# The thickness of a film with (100) faces required for a given mean nearest-neighbour distance of TaVN2 (Imm2)

Calculations with SevenNet-l3i5 in SevenNet are used to find the thickness of a film with (100) faces at which the mean nearest-neighbour distance of TaVN2 (Imm2) comes to 2.055 Å, allowing a deviation of 0.003 Å. It should be understood that results can be obtained solely at 4.3, 5.7, 7.1 and 8.5 Å.

A first calculation at 5.7 Å yields 2.013 Å. Being too low, this value calls for a second run, since the direction of change cannot be inferred from one result. At 7.1 Å the value is 2.040 Å. The previous step was in the correct direction but insufficient. Continuing to 8.5 Å gives 2.055 Å. The result is thus close enough to the target, and the search is complete after three runs.